Finding the biaxial strain in the (0001) plane that gives NaLiNb2O6 (R3) its wanted density

The aim is to find the biaxial strain in the (0001) plane at which NaLiNb2O6 (R3) attains a density of 4.63 g/cm³, to within 0.01 g/cm³. Calculations with PBEsol in VASP provide the answer. We restrict the runs to -2, -1, 0, +1 and +2 %, and no intermediate settings are computed.

At 0 %, the first calculation yields 4.57 g/cm³.

The value so far is too low. Since stretching a crystal usually lowers its density, the search moves to -1 %, which gives 4.63 g/cm³. This meets the target of 4.63 g/cm³ within the tolerance, so no further runs are needed.